The aim is to find the share of Te replaced by S at which the bulk modulus of Hg4Te3Se (Pmm2) reaches 44 GPa, within 1 GPa. This is determined by a series of Stillinger-Weber calculations in LAMMPS 22 Jul 2025. Calculations are available only at the following settings: 0, 33.3, 66.7 and 100 %.

At 66.7 %, the initial calculation yields 56 GPa. This is above the target, and a single run does not show in which direction to move. A second run is therefore made at 0 %, giving 44 GPa. With this result inside the tolerance, the search is complete after two runs.